This entry documents a search for the pressure at which BeSnTeC (I2_12_12_1) attains a lattice parameter c of 11.355 Å (tolerance 0.010 Å), using PBEsol in VASP 6.6.1. The search is restricted to the computed settings, namely 0, 1.5, 3 and 4.5 GPa.

The first run, at 0 GPa, gives 11.549 Å. As pressure usually shortens the lattice parameters, and the value obtained so far was too high, the search continued with 1.5 GPa. The result was 11.444 Å. A linear estimate from the last two results places the target near 2.8 GPa. The closest setting, 3 GPa, gives 11.351 Å. This is within the tolerance, and the search ends here.